Among 9 crystals that contain magnesium, we looked for one with a Young's modulus of 44.6 GPa, within 2.0 GPa. The Young's modulus was calculated with PET-OMAD-S in UPET, candidate by candidate. The volume per atom of every candidate was already known from earlier calculations. Here they are.

\begin{tabular}{lrr}
\hline
candidate & structure & volume per atom (Å³) \\
\hline
MgZrH6 & R-3m & 6.755 \\
Ba2Mg4Bi3As & Cm & 31.621 \\
MgGeAsP & I2\_12\_12\_1 & 23.207 \\
Y2MgSe4 & spinel & 27.420 \\
MgCuPdSn & F-43m & 16.020 \\
Mg3Cu3Bi4 & P-43m & 26.245 \\
MgPbTeSe & R3m & 26.868 \\
MgCd5Te3Se2S & Cm & 30.223 \\
CaMgGe & half-Heusler & 25.259 \\
\hline
\end{tabular}

For crystals that contain magnesium, earlier data linked volume per atom and Young's modulus. A larger volume per atom mostly came with a lower Young's modulus. That guided which candidate we tried. A first calculation on MgCuPdSn gave a Young's modulus of 74.7 GPa. Above the target. A crystal with a larger volume per atom was needed. We took MgGeAsP (23.207 Å³), which gave 70.0 GPa. The result was above the target. We chose Y2MgSe4, whose volume per atom was larger at 27.420 Å³. It gave 50.2 GPa. We drew a straight line through the last two results. It reached the target at a volume per atom of about 28.612 Å³. The closest remaining candidate was MgCd5Te3Se2S (30.223 Å³). It gave 37.1 GPa. The search ended without a match. The results so far and the search rule put the wanted volume per atom between 27.420 Å³ and 30.223 Å³. No untried candidate lay in that range. The closest result was that of Y2MgSe4, at 50.2 GPa.